BN (P6_3/mmc): which strain along [11-20] under uniaxial stress gives a band gap of 5.04 eV, to within 0.01 eV? Calculations with G0W0@PBE in VASP 6.6.1 should answer this. Geometries: taken from a prior relaxation with rev-vdW-DF2. Calculations are limited to the settings -1.6, -0.8, 0, +0.8 and +1.6 %.

Began at 0 % and got 5.08 eV. Too high so far, and one run does not show which way to move. Second run at −1.6 %: 5.13 eV. A straight line through the last two runs reaches the target at about +1.28 %. Nearest available setting is +1.6 %, which gives 5.00 eV. Drawing a straight line through the last two points puts the target near +0.62 %. The closest setting on offer is +0.8 %. Result: 5.04 eV. That meets the target of 5.04 eV within tolerance. No further runs needed.